### Finding the biaxial strain in the (110) plane that gives ScHfFe4 (F-43m) a chosen volume per atom

We want to find the biaxial strain in the (110) plane at which ScHfFe4 (F-43m) has a volume per atom of 14.3 Å³, give or take 0.1 Å³. To find it, we run PET-OMat-S calculations in UPET. The available settings are limited to -3, -1.5, 0, +1.5 and +3 %.

At 0 %, the first calculation yields 14.1 Å³.

Our current value is too low, and stretching a crystal usually gives it more volume. The search therefore moves to +3 %, which gives 14.6 Å³.

The last two runs, joined by a straight line, put the target at roughly +1.2 %. At +1.5 %, the closest setting to that, the result is 14.3 Å³.

The result is close enough to the target, so we are done after three runs.